## Finding the share of Cl replaced by Br that gives ZrHfCl8 (P2) a target density

A density of 4.520 g/cm³, within 0.070 g/cm³, is targeted for ZrHfCl8 (P2) by varying the share of Cl replaced by Br. All runs were made in VASP 6.6.1 with PBE+D3(BJ). It should be kept in mind that calculations are possible at 0, 25, 50, 87.5 and 100 % and at no other settings.

A first calculation was made at 0 %, giving 3.352 g/cm³. A result that is too low at the edge of the range leaves only one direction open. Accordingly, 25 % was chosen next, giving 3.707 g/cm³. A straight line through the last two runs reaches the target at about 82 %. The nearest available setting is 87.5 %, which gives 4.521 g/cm³. With this, the tolerance is satisfied and the search was stopped.